# Searching crystals of space group C2/c for a wanted band gap

There are 8 crystals of space group C2/c to choose from. We look for one with a band gap of 0.325 eV, within 0.080 eV. The band gap is calculated with PBEsol in Quantum ESPRESSO, one candidate at a time. The crystal structures were relaxed beforehand with PBE.

We already have the mean atomic mass of each candidate. The table shows these values.

```
candidate  mean atomic mass (u)
Ca3Ga2N4                  35.08
Ca3In2N4                  45.10
Si5Sn3                    62.07
InAuO3                    71.96
CsFeTe2                  110.99
SiO2                      20.03
Hg2As3I                  125.47
Ca3Al2N4                  25.58
```

For crystals of space group C2/c, earlier results link two properties. A higher mean atomic mass mostly comes with a smaller band gap. We pick candidates with this in mind.

We start with Ca3Al2N4. The result is 2.476 eV. This is too high. So we pick a crystal with a higher mean atomic mass: InAuO3, with 71.96 u. It gives 1.096 eV. We are above the target. Next is CsFeTe2, with a higher mean atomic mass of 110.99 u. Its result is 0.308 eV. The tolerance is met. We have found the crystal we were looking for.